Target: a minimum direct gap of 1.862 eV for MoS2 (P6_3/mmc), within 0.030 eV. The biaxial strain in the (0001) plane is varied. Runs use PBE in GPAW. Geometries were not relaxed here. They were taken from a relaxation with PBE+D3(BJ). Runs are available only at -3, -1.5, 0, +1.5 and +3 %.

The search starts at 0 %. The result is 1.685 eV.

The value is below the target. With one run the direction is not known, so the second run is at −1.5 %. Result: 1.859 eV.

This meets the target of 1.862 eV. No further runs.